We search 13 crystals of three elements for a mean nearest-neighbour distance of 1.98 Å, allowing 0.04 Å. The mean nearest-neighbour distance of each candidate is computed separately with SevenNet-l3i5 in SevenNet 0.13.0. For every candidate, the mean atomic mass is known beforehand and given below.

| candidate | structure | mean atomic mass (u) |
|---|---|---|
| Ba8S7O | P-3m1 | 83.7 |
| Mg2SnS3 | Immm | 43.9 |
| In2TeS | Fmmm | 97.3 |
| PdPt3Si4 | Pm | 100.5 |
| Zn2Ga2O5 | P6_3/mmc | 38.9 |
| SiGeSn | Cm | 73.1 |
| LiOsO3 | R-3c | 49.0 |
| PdCu3N | Pm-3m | 62.2 |
| WMoN2 | Imm2 | 77.0 |
| HfW2C3 | P-3m1 | 97.0 |
| Cd2Sn2C3 | R3m | 71.2 |
| Zr3SiO8 | Pmm2 | 35.8 |
| ZnSiO3 | Pbcm | 28.3 |

Earlier results for crystals of three elements show that those with a higher mean atomic mass mostly have a larger mean nearest-neighbour distance. This guides the choice of candidates. We begin with HfW2C3, which gives 2.20 Å. The result exceeds the target. We move to a lower mean atomic mass and take Ba8S7O (83.7 u), which yields 3.10 Å. With Ba8S7O, the result moved away from the target despite its mean atomic mass. The mean atomic mass is therefore not all that counts, and we continue. Since the value is above the target, we turn to ZnSiO3, with a lower mean atomic mass of 28.3 u. It returns 1.70 Å. A straight line through the last two results puts the target at a mean atomic mass of about 39.4 u. Of the remaining candidates, Zn2Ga2O5 comes nearest (38.9 u), and it gives 1.97 Å. That meets the target of 1.98 Å within the tolerance. The search ends here, after four runs.